### Finding a given mean nearest-neighbour distance among crystals that contain zinc

The mean nearest-neighbour distance of 10 crystals that contain zinc is calculated one by one with PBE (unnamed code) until one reaches 2.7136 Å within 0.0400 Å.

Known mean atomic mass for all candidates:

| candidate | structure | mean atomic mass (u) |
|---|---|---|
| Ca3ZnCu2O6 | P2/m | 34.06 |
| Mg2ZnCuS4 | P4mm | 38.22 |
| ZnSiO3 | Ibam | 28.29 |
| MgZnSi4O10 | Amm2 | 22.63 |
| YZn | CsCl type | 77.14 |
| ZnSnSb2 | P-4m2 | 106.90 |
| HfZnFe2O6 | R3 | 45.16 |
| ZnTe | wurtzite | 96.49 |
| ZnCdSiS4 | Imma | 47.73 |
| ZnCd8Hg3Se10S2 | P1 | 100.84 |

Among crystals that contain zinc, those with a higher mean atomic mass have mostly had a larger mean nearest-neighbour distance in earlier results, so the search uses mean atomic mass as a guide. The first candidate, HfZnFe2O6, gives 1.9712 Å. Below target, so higher mean atomic mass next: ZnCd8Hg3Se10S2, mean atomic mass 100.84 u, gives 2.6088 Å. This is too low, so the next candidate has a higher mean atomic mass: ZnSnSb2, with 106.90 u. It gives 2.7222 Å. Accepted as the crystal looked for. Total: three runs.